The aim of this search is the thickness of a film with (0001) faces that brings the minimum direct gap of CdSnO3 (R-3) to 1.47 eV within 0.03 eV. All runs use PBEsol in GPAW 26.7.0. Runs are possible only at 5, 10, 15 and 20 Å, so the answer has to come from these settings.

At 10 Å I get 1.70 eV. That is too high, but from one run I cannot yet say which way the setting should change. A second run at 5 Å gives 2.02 eV. The last step went the wrong way. The next run, at 15 Å on the opposite side, gives 1.49 eV. This meets the target within the tolerance, so I concluded the search after three runs.